Volume per atom screening of crystals that contain calcium against a target value

Which of 11 crystals that contain calcium has a volume per atom of 17.26 Å³, within 0.60 Å³? To answer this, candidates are calculated one after another using PBE in VASP 6.6.1. The mean atomic mass is already known for every candidate and is listed below.

```
candidate    structure  mean atomic mass (u)
Ca2TiSiO6        Fm-3m                    25
Ca2CoPd2As4     I4/mmm                    72
CaZr2SnSe6      P4/mmm                    82
CaMgFe4O8          R3m                    30
Ca3Fe4Ge4        I-42m                    58
Ca2Mn2Ga          C2/c                    52
Ca2ZrTiO6         Pmm2                    32
CaCdFe4O8          R3m                    36
CaHf2PbO6       P4/mmm                    70
CaCdGeSe3          P-6                    77
BaCaMn2O6        Fm-3m                    38
```

Previous results show a tendency, within crystals that contain calcium, for a higher mean atomic mass to go with a larger volume per atom. This informs the order in which candidates are examined.

First to be calculated is CaZr2SnSe6, with a volume per atom of 28.48 Å³. This is too high, so a crystal with a lower mean atomic mass comes next: BaCaMn2O6, whose mean atomic mass is 38 u. It gives 11.61 Å³. A straight line through the two most recent results gives an estimated mean atomic mass of 53 u for the target. Ca2Mn2Ga, whose mean atomic mass of 52 u is the nearest available, gives 22.81 Å³. On the basis of the search rule and the values obtained, the required mean atomic mass lies between 38 u and 52 u. None of the candidates not yet calculated has a mean atomic mass in this interval, and the search therefore stops here. The nearest value obtained was 22.81 Å³, for Ca2Mn2Ga.